Determination of the thickness of a film with (001) faces yielding a specified band gap for BaO (rock salt)

A band gap of 1.900 eV, within 0.008 eV, was sought for BaO (rock salt) by varying the thickness of a film with (001) faces. All runs were performed with rev-vdW-DF2 in CP2K. Relaxation of the crystal structures had been carried out with PBEsol before these calculations. Calculations can be performed only at the following settings: 8.4, 11.2, 14 and 16.8 Å.

Initially, a value of 1.742 eV was obtained at 8.4 Å. With the first run placed at the end of the range and its value found to be too low, the settings on one side were excluded. The calculation at 11.2 Å followed and gave 1.826 eV.

The last step went in the right direction but not far enough, so the next run was made further on, at 16.8 Å. It gave 1.905 eV. This lies within the tolerance, and the search was ended after three runs.